Searching among sheets that contain hafnium for a wanted electron affinity

The question here was which of the 10 sheets that contain hafnium reaches an electron affinity of 5.118 eV to within 0.009 eV. I used r2SCAN+D3(BJ) in GPAW and calculated the candidates one after the other.

Earlier calculations give the mean nearest-neighbour distance for every candidate. I list them below.

| candidate | form | mean nearest-neighbour distance (Å) |
|---|---|---|
| ZrHfS4 | single layer | 2.547 |
| Zr2Hf3S10 | single layer | 2.548 |
| HfSe2 | 4 layers | 2.668 |
| HfSnS4 | single layer | 2.547 |
| Hf2Se3S | 2 layers | 2.604 |
| Hf3Se5S | 2 layers | 2.611 |
| Hf3SeS5 | 3 layers | 2.554 |
| HfS2 | 3 layers | 2.542 |
| Hf3Te2Se2S2 | single layer | 2.635 |
| HfSeS | turned 180°, Se over Hf | 2.585 |

Earlier results for sheets that contain hafnium show that those with a larger mean nearest-neighbour distance mostly have a smaller electron affinity. I used this to guide my choice.

1. For Hf2Se3S, the first candidate, I got an electron affinity of 5.062 eV.
2. To bring the result up, I went to Hf3SeS5, which has a smaller mean nearest-neighbour distance (2.554 Å). Its result was 5.119 eV.

This crystal matches the target of 5.118 eV within the tolerance, which ended my search.